At what share of S replaced by Te does Pb4SeS3 (Pmmm) reach a lattice parameter a of 4.446 Å, to within 0.020 Å? To find out, we run PBEsol calculations in VASP at several settings. The set of settings that can be run is fixed to 0, 33.3, 66.7 and 100 %.

To begin, we calculate at 100 %. The result is 4.495 Å.

With the first run at the end of the range already too high, every remaining candidate lies on one side. The workflow picks 66.7 % and obtains 4.416 Å.

Neither 66.7 % nor 100 % gives a result within the tolerance, although the target 4.446 Å lies between them and no setting sits in between. We report 66.7 % as the closest, with 4.416 Å. Drawing a straight line between the two results suggests the target would be reached near 79 %.